**Tuning the minimum direct gap of In2Ge2O7 (C2/m) by biaxial strain in the (001) plane**

This section determines the biaxial strain in the (001) plane for which the minimum direct gap of In2Ge2O7 (C2/m) is 1.825 eV within 0.020 eV. All runs use LDA in SIESTA. Structural relaxation had been carried out beforehand with PBEsol. Runs are available at -1.5, 0, +1.5 and +3 % and at no intermediate or further settings.

The first calculation is done at +1.5 % and gives 1.694 eV. This is too low. Since one run does not show which direction to go, a second run is made at 0 %. It gives 1.838 eV. The result is within the tolerance, which ends the search. In total, two runs were needed. Interpolated between the calculated points, the setting for exactly 1.825 eV is about +0.14 %.